My target is a density of 6.61 g/cm³ for ScInN2 (C2/m), with a tolerance of 0.01 g/cm³. I vary the biaxial strain in the (001) plane and calculate each setting with PBEsol in VASP. I can only run calculations at the following settings: -1.6, -0.8, 0, +0.8 and +1.6 %.

My first calculation was at 0 %. The result is 6.54 g/cm³. The value so far was too low. Since stretching a crystal usually lowers its density, I moved to −1.6 %, on the side this points to, and obtained 6.68 g/cm³. The linear estimate from the last two runs is about −0.80 %. At −0.8 %, the nearest setting I can use, the result is 6.61 g/cm³. This result lies within the tolerance, and I ended the search at this point.

The runs described in this report are summarised below in the order they were made.

| strain (%) | density (g/cm³) |
|---|---|
| 0 | 6.54 |
| −1.6 | 6.68 |
| −0.8 | 6.61 |